Which biaxial strain in the (10-10) plane brings the mean nearest-neighbour distance of Cd6SeS5 (P3m1) to its target value

For Cd6SeS5 (P3m1) we set out to find the biaxial strain in the (10-10) plane at which its mean nearest-neighbour distance reaches 2.5862 Å, within 0.0008 Å, by calculation with optB88-vdW in CP2K. The set of settings we were able to run comprises -0.8, 0, +0.8 and +1.6 % and nothing else.

A first run at -0.8 % yielded 2.5740 Å. The value obtained so far was too low, and since stretching a crystal usually moves its atoms apart, the search moved to 0 %, which gave 2.5808 Å. Following a straight line through the previous two results, we expected to meet the target at about +0.64 %. The closest available setting, +0.8 %, gave 2.5858 Å. That is close enough to the target of 2.5862 Å, and no further runs were needed.

The runs discussed in this report are summarised below, arranged in the order in which they were performed.

```
strain (%)  mean nearest-neighbour distance (Å)
-0.8                                     2.5740
0                                        2.5808
0.8                                      2.5858
```